Here the aim is to find, among 10 crystals of space group Cm, one with a mean nearest-neighbour distance of 1.696 Å, within 0.030 Å. The calculations use PET-MAD-S 1.6+D3(BJ) in UPET and cover one candidate at a time. The candidates and their known values of mean atomic mass are shown below.

```
candidate,mean atomic mass (u)
In3TeSeS,97.18
GeSn2Se4S2,76.67
W2SnSe2S4,85.84
WMoO4,57.30
Al2Ga2InN5,37.83
SiGeN2O,28.95
YAl3In2N6,40.29
Al3Ga3Sb2As3P,65.78
BiSbTe3,142.71
AlGaIn2Sb4,101.67
```

The choice is guided by earlier results. For crystals of space group Cm, those with a higher mean atomic mass mostly show a larger mean nearest-neighbour distance.

First, GeSn2Se4S2 is calculated. The result is 2.570 Å. This is too high. So the next candidate should have a lower mean atomic mass. It is SiGeN2O, with a mean atomic mass of 28.95 u. It gives 1.702 Å. So this crystal meets the target of 1.696 Å. The search stops.